**Identifying, among crystals that contain zinc, a crystal with a given minimum direct gap**

Among 11 crystals that contain zinc, a crystal with a minimum direct gap of 4.91 eV, within 0.10 eV, was sought by calculating the minimum direct gap of one candidate after another with HSE06@PBE in GPAW 26.7.0. The underlying structures are those obtained from an earlier relaxation with LDA.

Each candidate's mean atomic mass, which is known in advance, appears in the following table.

```
candidate           mean atomic mass (u)
ZnSe (zinc blende)                  72.2
MgZn2O3 (P3m1)                      33.8
Li3Zn2SbO6 (C2/m)                   30.8
Cs2ZnS2 (Ibam)                      79.1
MgZn2Te3 (Imm2)                     89.6
Mg2Zn3O5 (Cm)                       32.5
ZnCd2Te2S (Imm2)                    96.2
Zn5HgTe6 (P3m1)                    107.8
MgZn2Se3 (P3m1)                     65.3
MgZnSn2O6 (R3)                      42.3
Zn5CdTe6 (C222)                    100.4
```

Among crystals that contain zinc, a higher mean atomic mass has in earlier results mostly gone with a smaller minimum direct gap, which served as a guide in choosing the next candidate. The first candidate is ZnSe, whose minimum direct gap comes out as 2.52 eV. The value being too low, the search turns to Li3Zn2SbO6, which has a lower mean atomic mass (30.8 u). Its calculated value is 4.87 eV. This crystal is therefore the one that was sought, and the search ended there.